## Finding the biaxial strain in the (0001) plane that gives YMoSe3 (P3m1) a desired maximum atomic spin moment

We want to find the biaxial strain in the (0001) plane at which YMoSe3 (P3m1) has a maximum atomic spin moment of 1.79 μB, to within 0.01 μB, using r2SCAN calculations in GPAW. Before these calculations, all structures were relaxed with PBE+D3(BJ). Calculations are available only at the following settings: 0, +1.2, +2.4 and +3.6 %.

The search opens with a run at 0 %, which gives 1.73 μB.

The opening run was placed at the edge of the range of settings. Its result fell short of the target, which leaves only the settings on one side to explore. Moving to +2.4 % gives 1.79 μB.

That is close enough to the target of 1.79 μB, and the search stops.